Which pressure brings the lattice parameter c of CoNi5Ir2Si8 (Pm) to 11.66 Å within 0.01 Å? PBE runs in VASP 6.6.1 decide it. Choice of setting is restricted to 0, 1.5, 3 and 6 GPa.

At 0 GPa the result is 11.69 Å.

So far the value is too high. It is known that pressure usually shortens the lattice parameters, so the next run uses 1.5 GPa and gives 11.66 Å. This lies within tolerance. No further runs are needed.